Which biaxial strain in the (100) plane gives Nb3Al7Ru2 (Fmmm) a volume per atom of 15.29 Å³, within 0.02 Å³, is determined here by calculations with r2SCAN in GPAW 26.7.0. Runs could be performed at -1.5, -1, -0.5 and 0 % and at no other settings.

A first calculation at -1.5 % gives 15.19 Å³. Here the value was too low, and stretching a crystal usually gives it more volume. The next setting chosen on that basis was -0.5 %, giving 15.39 Å³. On a straight line through the two latest results, the target falls at about -1.00 %, and the run at -1 %, the nearest available setting, gives 15.29 Å³. Since this is within the tolerance of the target value, the search was complete after three runs.

In the table that follows, the runs discussed above are given in chronological order.

\begin{tabular}{lr}
\hline
strain (\%) & volume per atom (Å³) \\
\hline
-1.5 & 15.19 \\
-0.5 & 15.39 \\
-1 & 15.29 \\
\hline
\end{tabular}